**Locating a crystal with a specified effective electron mass among crystals of space group Cm**

The question was which of 12 crystals of space group Cm had an effective electron mass of 0.453 mₑ, within 0.020 mₑ. The effective electron mass was calculated for one candidate at a time with PBE in VASP. For each candidate, the minimum direct gap from earlier calculations is collected in the table below.

```json
[
  {"candidate": "Si3Sn2C5", "minimum direct gap (eV)": 1.7},
  {"candidate": "Al3GaB2P6", "minimum direct gap (eV)": 0.7},
  {"candidate": "Al7InP4N4", "minimum direct gap (eV)": 0.4},
  {"candidate": "Y2Al3BN6", "minimum direct gap (eV)": 2.3},
  {"candidate": "Zn3SeS2", "minimum direct gap (eV)": 1.6},
  {"candidate": "KScCd2F8", "minimum direct gap (eV)": 3.6},
  {"candidate": "Zn2HgPbTe4", "minimum direct gap (eV)": 1.2},
  {"candidate": "MgZn5O6", "minimum direct gap (eV)": 1.1},
  {"candidate": "Al3Ga2Sb3As2", "minimum direct gap (eV)": 0.4},
  {"candidate": "Ga4As3P", "minimum direct gap (eV)": 0.5},
  {"candidate": "B6PN5", "minimum direct gap (eV)": 2.1},
  {"candidate": "Y2GaBN4", "minimum direct gap (eV)": 0.6}
]
```

In selecting candidates, I relied on the trend found earlier for crystals of space group Cm: those with a larger minimum direct gap mostly showed a larger effective electron mass.

First, Al3Ga2Sb3As2 was calculated, with a result of 0.043 mₑ. This was too low, so a crystal with a larger minimum direct gap was tried next: Y2Al3BN6, with a minimum direct gap of 2.3 eV. It gave 0.467 mₑ. This was the crystal that had been sought, and the search ended there.